Finding the pressure that gives NaF (rock salt) a set band gap

Question: at which pressure does the band gap of NaF (rock salt) reach 11.077 eV, within 0.030 eV? Answered with G0W0@PBE calculations in ABINIT. Structures were relaxed beforehand with PBEsol. The available settings are 0, 1.5, 3, 4.5 and 6 GPa, and no runs can be made at other values.

The first run, at 0 GPa, gives 10.706 eV. The first run used a setting at one end of the available range, and its value came out too low. Only settings on one side remain, so the next run uses 1.5 GPa. It gives 10.894 eV. A straight line through the last two runs reaches the target at about 3.0 GPa. Nearest available setting: 3 GPa, giving 11.065 eV. This is within the tolerance, so the search ends.

Runs, in the order made:

| pressure (GPa) | band gap (eV) |
|---|---|
| 0 | 10.706 |
| 1.5 | 10.894 |
| 3 | 11.065 |